The maximum zone-centre phonon frequency without LO shift is to be calculated with PET-OMAD-S in UPET, one crystal at a time, until one of 12 crystals of space group Cmmm is found with a value of 399.41 cm⁻¹, within 10.00 cm⁻¹.

The following values of volume per atom come from earlier calculations on the candidates.

| candidate | volume per atom (Å³) |
|---|---|
| HfTiS4 | 20.5 |
| Ta3WSe8 | 22.1 |
| ZrNb7N8 | 10.6 |
| YSc6InN8 | 11.7 |
| HfNb7N8 | 10.6 |
| TaW3Si8 | 13.6 |
| TiAl8CuRh2 | 17.2 |
| ScAlGa2N4 | 9.6 |
| TiNbGe2 | 16.1 |
| TiNb7N8 | 10.4 |
| ZrHf2NbN4 | 11.2 |
| AuRh3 | 14.3 |

The choice of candidates is guided by a trend seen in earlier results for crystals of space group Cmmm: where the volume per atom is larger, the maximum zone-centre phonon frequency without LO shift is mostly lower.

The first candidate is TiNb7N8, with a maximum zone-centre phonon frequency without LO shift of 638.83 cm⁻¹. Because the last result exceeds the target, TiAl8CuRh2 is taken next for its larger volume per atom of 17.2 Å³. Its result is 450.59 cm⁻¹. The straight line through the two latest results reaches the target at a volume per atom near 19.0 Å³, so HfTiS4, at 20.5 Å³ the nearest remaining choice, is calculated next. It gives 407.52 cm⁻¹. With this the search is complete. This crystal meets the target of 399.41 cm⁻¹ within the tolerance.